I looked for the biaxial strain in the (111) plane that gives Mg4SiPbO8 (F-43m) a band gap of 3.390 eV, allowing 0.030 eV either way. The calculations use HSE06@PBE in GPAW. The crystal structures were relaxed beforehand with PBEsol, not with the method used here. The available runs cover 0, +1, +2 and +3 % and nothing in between.

The first run, at 0 %, gives 3.442 eV. My first run used a setting at one end of the available range, and the value came out too high. That left only the settings on one side. I ran +2 % next, and it gave 3.184 eV.

The runs at 0 % and +2 % bracket the target. Next is +1 %, between the two: 3.316 eV. No available setting hits the target of 3.390 eV within the tolerance. It lies between the results of 0 % and +1 %, which are next to each other. Of these two, 0 % comes closest, giving 3.442 eV. By a straight line between them, the target would be reached at about +0.4 %.